Using PBEsol in VASP, we will search for the pressure at which the Poisson's ratio of ZnSe (zinc blende) comes to 0.3397, allowing a deviation of 0.0020. Keep in mind that runs can only be done at the following settings: 0, 1, 2 and 3 GPa.

Starting at 0 GPa, the result is 0.3081. With the first run at the end of the range and its value too low, the settings on one side are all that is left. The run with 2 GPa gives 0.3326.

Next, we draw a straight line through the last two points. It meets the target near 2.6 GPa, so we run at 3 GPa, the closest setting, and get 0.3398. This result is close enough to the target of 0.3397, and the search stops here after three runs.